## Target volume per atom for Cs2TlAuI6 (P4/mmm): search over pressure

The aim is to find the pressure at which Cs2TlAuI6 (P4/mmm) has a volume per atom of 36.62 Å³, to within 0.60 Å³. Calculations use r2SCAN in VASP 6.6.1. Calculations can be done at 0, 2, 4 and 8 GPa only, which sets the resolution of the answer.

We start at 0 GPa and obtain 43.81 Å³.

The current result is too high, and pressure lowers the volume per atom. The search accordingly continues with 2 GPa and obtains 40.04 Å³.

From the last two runs, a linear estimate gives 3.8 GPa. At 4 GPa, the closest available setting, the result is 37.81 Å³.

Since the last step fell short, we go on to 8 GPa, which returns 34.84 Å³.

The search ends without a match. Settings 4 GPa and 8 GPa are neighbours, and their results enclose 36.62 Å³, yet both fall outside the tolerance. Closest is 4 GPa at 37.81 Å³. Linear interpolation puts the target near 5.6 GPa.